Calculations with SevenNet-l3i5 in SevenNet 0.13.0, one candidate at a time, are used to find which of 15 crystals of space group P-6m2 that contain germanium has a density of 7.201 g/cm³, within 0.400 g/cm³.

The following table gives the known mean atomic mass of each candidate.

| candidate | mean atomic mass (u) |
|---|---|
| Ni4PtGe | 83.7 |
| TiMoGe2 | 72.3 |
| SiGe | 50.4 |
| Ni4GeSn | 71.0 |
| LuFe6Si3Ge3 | 62.5 |
| Ir6GePb | 179.1 |
| MgAu4Ge | 147.5 |
| Mo2GeC | 69.1 |
| Sr4Al3GaGe4 | 66.0 |
| Pd4GeSn | 102.8 |
| ZnCr4GeC2 | 46.3 |
| CoPd2RuGe2 | 86.4 |
| Ni4Si3Ge3 | 53.7 |
| AlCo4Ge | 55.9 |
| NiPd2RuGe2 | 86.3 |

Among crystals of space group P-6m2 that contain germanium, a higher mean atomic mass mostly goes with a higher density, according to earlier results. This helps us choose the next candidate.

The first candidate is Ni4PtGe, and its density comes out as 11.280 g/cm³. The result is above the target. The next candidate should have a lower mean atomic mass, so we take ZnCr4GeC2 (46.3 u) and obtain 6.908 g/cm³. The result fits the target of 7.201 g/cm³, so this is the crystal we wanted. In all, the search took two runs.